This section determines the share of Al replaced by Ga at which Al3InO6 (R3) has a density of 5.793 g/cm³, to within 0.100 g/cm³, using PBE calculations in VASP 6.6.1. I could run the calculations only at the following settings: 0, 33.3, 66.7 and 100 %.

At 66.7 %, the first calculation yielded 5.961 g/cm³. The value was too high. Since one run alone does not indicate the direction, a second run followed at 33.3 %, giving 5.485 g/cm³. This search found no suitable setting. For the neighbouring settings 33.3 % and 66.7 %, the results lie on either side of 5.793 g/cm³, each outside the tolerance. I take 66.7 %, at 5.961 g/cm³, as the closest, and linear interpolation suggests about 55 %.